Calculations with r2SCAN+D3(BJ), run in VASP 6.6.1, are used to locate the pressure at which the lattice parameter a of Sn2SeS3 (Cm) comes to 23.64 Å, with a tolerance of 0.10 Å. Calculations are available at 0, 1.5, 3 and 6 GPa and at no other settings.

The first run, at 0 GPa, gives 24.98 Å.

With the current result too high, the next step follows from the fact that pressure usually shortens the lattice parameters. That step is 3 GPa, and its value is 23.67 Å.

With this result inside the tolerance, the search stops here, having taken two runs.